### The formation energy of crystals of three elements: a screening study

r2SCAN+rVV10 calculations in the unnamed code, done one candidate at a time, are used to find which of 12 crystals of three elements has a formation energy within 0.070 eV/atom of -0.302 eV/atom. The table below gives the mean nearest-neighbour distance for each candidate, taken from earlier calculations.

| candidate | mean nearest-neighbour distance (Å) |
|---|---|
| PtWS4 (P2/m) | 2.400 |
| ZnNiSb (half-Heusler) | 2.536 |
| TiNiGe (P-62m) | 2.453 |
| PdPtSi2 (Pmc2_1) | 2.422 |
| W2MoO9 (Cmmm) | 1.896 |
| Ge3Sn5O8 (Imm2) | 2.106 |
| Zn2HgSe3 (P1) | 2.470 |
| Sc6AlN7 (C2/m) | 2.191 |
| Bi2TeSe2 (R-3m) | 2.943 |
| GaInSb2 (P3m1) | 2.696 |
| MoSnS4 (P2/m) | 2.443 |
| Y6AlN7 (C2/m) | 2.318 |

Earlier results for crystals of three elements show that those with a larger mean nearest-neighbour distance mostly have a higher formation energy, and we use this to guide the choice.

First, TiNiGe is calculated, with a result of -0.694 eV/atom. The value is too low. GaInSb2, whose mean nearest-neighbour distance is larger at 2.696 Å, comes next and gives -0.166 eV/atom. From a straight line through the two most recent results, the target corresponds to a mean nearest-neighbour distance of about 2.633 Å. The closest remaining crystal is ZnNiSb (2.536 Å), with a result of -0.242 eV/atom. This crystal meets the target within the tolerance, and no further candidates need to be checked.